IrSn2 (fluorite): adjusting the pressure to reach a set Fermi velocity

The task in this exercise is to find the pressure that brings the Fermi velocity of IrSn2 (fluorite) to 7.87 ×10⁵ m/s, to within 0.01 ×10⁵ m/s, using PBEsol as implemented in FLEUR MaX-R8.1. Calculations are available only at the following settings: 0, 1, 2 and 3 GPa.

A first calculation at 1 GPa returns 7.72 ×10⁵ m/s.

Because the result is too low and one run gives no direction, we add a run at 2 GPa, which yields 7.79 ×10⁵ m/s.

Fitting a straight line to the last two results puts the target at roughly 3.1 GPa. Running at 3 GPa, the nearest setting, gives 7.87 ×10⁵ m/s.

We have reached the target of 7.87 ×10⁵ m/s within the tolerance, so we stop.